Locating the pressure at which ReWO6 (P4/mmm) reaches a set lattice parameter c

We want the pressure at which ReWO6 (P4/mmm) has a lattice parameter c of 3.742 Å, to within 0.002 Å. The runs use vdW-DF-cx in SIESTA. The available settings are 0, 3, 6 and 9 GPa. There are no runs at any other setting.

The first run is at 0 GPa and gives 3.782 Å. Current value: too high. The physics says that pressure usually shortens the lattice parameters, so the next setting is 3 GPa, and it yields 3.767 Å. Draw a straight line through the last two points: it hits the target near 8.0 GPa. We take 9 GPa, the closest setting, and get 3.741 Å. This lies within the tolerance of the target, and the search is done.